# The share of N replaced by C required for a set lattice parameter a in AlN (rock salt)

Which share of N replaced by C gives AlN (rock salt) a lattice parameter a of 4.053 Å, to within 0.001 Å? Calculations with r2SCAN in the unnamed plane-wave code are used to find out. Consider only 0, 3.7, 6.25 and 12.5 %, since runs at any other setting are not possible here.

We begin at 12.5 % and obtain 4.067 Å. At the outermost setting the value is too high. The remaining candidates all lie on one side, and the next is 6.25 %. This run gives 4.053 Å. Since this agrees with the target 4.053 Å within the tolerance, the search stops here.